I looked for a crystal among 14 crystals of space group P-3m1 whose elastic constant C44 is 29.8 GPa, allowing 5.0 GPa either way, using PET-OMat-S in UPET 0.3.1 on one candidate at a time. Below is the volume per atom of each candidate, taken from earlier calculations.

| candidate | volume per atom (Å³) |
|---|---|
| Co2Ni9Pt | 11.273 |
| Cu2AuBi3 | 23.399 |
| Mn3In2Co6Sb | 13.364 |
| CoCu5Sn6 | 18.928 |
| CoAuSn2 | 19.867 |
| HfMoN2 | 11.041 |
| YMn2Sb2 | 24.396 |
| MgCd2Se2S | 21.834 |
| CrPtTe2 | 21.898 |
| YSc2N3 | 12.580 |
| FeNiTe2 | 17.776 |
| CuPdSn2 | 20.039 |
| Au5Pd3Sn8 | 22.554 |
| Zr3HfAl4N8 | 10.608 |

For crystals of space group P-3m1, earlier results suggest that the elastic constant C44 is mostly lower when the volume per atom is larger. I pick the next candidate with this in mind.

My first calculation is for HfMoN2. The result is 191.7 GPa.

Too high, so I move to a larger volume per atom and pick Cu2AuBi3 (23.399 Å³). The result is 22.7 GPa.

Drawing a straight line through the two most recent results, the target corresponds to a volume per atom of roughly 22.880 Å³. Of the candidates left, Au5Pd3Sn8 (22.554 Å³) is nearest, and its result is 28.1 GPa.

I stopped here, since this crystal fits the target of 29.8 GPa.